Screening crystals of space group R3 for a chosen band gap

Among 10 crystals of space group R3, one with a band gap of 4.6 eV, within 0.1 eV, is sought. Candidates are calculated one at a time with WC in GPAW. All structures had first been relaxed, using r2SCAN. The candidates and their known mean atomic mass are as follows:

| candidate | mean atomic mass (u) |
|---|---|
| Ti3CuAgP6TeO24 | 28 |
| ScAl2GaSe6 | 64 |
| AlGa5N6 | 38 |
| ScAl2GaO6 | 26 |
| CuPdSn2 | 102 |
| Si5SnC6 | 28 |
| Na2TaNbS6 | 51 |
| Ta3MoO6 | 73 |
| ScAl2GaS6 | 36 |
| Ti3Cu2P6TeO24 | 27 |

Earlier results for crystals of space group R3 show that those with a higher mean atomic mass mostly have lower values of band gap. This guides the choice. Calculated first, ScAl2GaSe6 gives 0.7 eV. Too low. Moving to a lower mean atomic mass, the next candidate is ScAl2GaO6 (26 u), which yields 4.6 eV. With 4.6 eV, ScAl2GaO6 meets the target of 4.6 eV after two runs.